Search over strain along [0001] under uniaxial stress for a set volume per atom in AlN (wurtzite)

The aim is to find the strain along [0001] under uniaxial stress at which the volume per atom of AlN (wurtzite) reaches 10.476 Å³, to within 0.005 Å³. Calculations with MEAM in LAMMPS 22 Jul 2025 are used for this. Runs can be performed only at -1, 0, +1 and +2 %.

The first run, at 0 %, gives 10.440 Å³.

+1 % is chosen next because the value is too low and stretching a crystal usually gives it more volume. It gives 10.476 Å³.

That meets the target of 10.476 Å³ within the tolerance, and the search stops after two runs.